This brief records a search among 15 selenium vacancies for a defect formation energy of 1.36 eV (tolerance 0.08 eV). Each candidate is calculated in turn with VASP at the PBE+D3(BJ) level.

Earlier calculations provide the maximum shift of a host atom for every candidate, as given in the following table.

| candidate | crystal structure | defect | max. shift of a host atom (Å) |
|---|---|---|---|
| W3MoSe6S2 | P3m1 | Se vacancy (site 3 of 6), cell of 35 atoms | 0.1 |
| Sb4Te3Se3 | Pm | Se vacancy (site 5 of 6), cell of 39 atoms | 0.3 |
| WMoSe4 | P-6m2 | Se vacancy (next to 3 Mo), cell of 23 atoms | 0.1 |
| TiPtTe2Se2 | Pm | Se vacancy (next to 1 Pt and 2 Ti), cell of 23 atoms | 0.2 |
| Pt2TeSe2S | Pm | Se vacancy (site 1 of 2), cell of 23 atoms | 0.2 |
| WMoSeS3 | Cm | Se vacancy, cell of 35 atoms | 0.1 |
| ZrHfSe4 | P-3m1 | Se vacancy (site 1 of 4), cell of 35 atoms | 0.3 |
| Nb2SeS3 | P3m1 | Se vacancy, cell of 23 atoms | 0.4 |
| W2Se3S | C2/m | Se vacancy (site 3 of 3), cell of 23 atoms | 0.1 |
| GeSnSe4 | P-3m1 | Se vacancy (next to 3 Sn), cell of 23 atoms | 0.5 |
| Pt3Se4S2 | P-3m1 | Se vacancy (site 1 of 2), cell of 35 atoms | 0.1 |
| Sn4Se3S5 | Pm | Se vacancy (site 2 of 3), cell of 23 atoms | 0.6 |
| SnSeS | P3m1 | Se vacancy (site 2 of 3), cell of 35 atoms | 0.6 |
| VWMo2Se8 | P-6m2 | Se vacancy (site 2 of 4), cell of 35 atoms | 1.5 |
| WMoTeSe3 | P3m1 | Se vacancy (site 3 of 6), cell of 35 atoms | 0.1 |

Earlier results for selenium vacancies show that those with a larger maximum shift of a host atom mostly have a lower defect formation energy. This relation guides the choice of the next candidate. Calculation begins with the Se vacancy in W3MoSe6S2, which gives 3.00 eV. Since the value exceeds the target, the next candidate has a larger maximum shift of a host atom. This is the Se vacancy in SnSeS (0.6 Å), which yields 1.38 eV. This is the crystal that was sought, and the search ends here.